The task is to find, among 14 copper-doped crystals that contain oxygen, a crystal whose change in volume per atom is -0.714 % within 0.050 %. The calculations use r2SCAN+rVV10 in the unnamed plane-wave code. They are done one candidate at a time.

Earlier calculations give the distance to the site's neighbours of each candidate. The table lists these values.

\begin{tabular}{lrrr}
\hline
candidate & crystal structure & defect & mean distance to neighbours (Å) \\
\hline
Mg3Zn2CdO6 & P31m & Cu-doped, cell of 36 atoms & 1.96 \\
CoPtO2 & R-3m & Cu-doped, cell of 28 atoms & 1.95 \\
AlAgO2 & P6\_3/mmc & Cu-doped, cell of 32 atoms & 1.94 \\
SrTiO3 & I4/mcm & Cu-doped, cell of 40 atoms & 1.94 \\
TiZnO3 & R3c & Cu-doped, cell of 40 atoms & 2.09 \\
ZnMoO4 & P2/c & Cu-doped, cell of 24 atoms & 2.07 \\
Nb2O5 & C2/c & Cu-doped, cell of 42 atoms & 1.97 \\
SnO & P4/nmm & Cu-doped, cell of 32 atoms & 1.94 \\
HfSiO4 & I4\_1/amd & Cu-doped, cell of 48 atoms & 2.22 \\
PbTiO3 & P4mm & Cu-doped, cell of 40 atoms & 1.95 \\
SnPb3O4 & I4mm & Cu-doped, cell of 32 atoms & 1.94 \\
BiFeO3 & R3c & Cu-doped, cell of 40 atoms & 2.02 \\
Ta2NiO6 & P4\_2/mnm & Cu-doped, cell of 36 atoms & 2.09 \\
NiMoO4 & P2/c & Cu-doped, cell of 24 atoms & 2.04 \\
\hline
\end{tabular}

Among copper-doped crystals that contain oxygen, a larger distance to the site's neighbours mostly goes with a larger change in volume per atom. Earlier results show this. It guides which candidate to try next.

1. We start with Cu-doped Mg3Zn2CdO6. The result is -0.110 %.
2. Too high. The next choice is Cu-doped AlAgO2, whose distance to the site's neighbours is smaller, at 1.94 Å. Its result is -1.263 %.
3. The last result is too low. So the next candidate has a larger distance to the site's neighbours: Cu-doped CoPtO2, at 1.95 Å. It gives -0.699 %.

This is the crystal we were looking for. Its result matches the target, -0.714 %.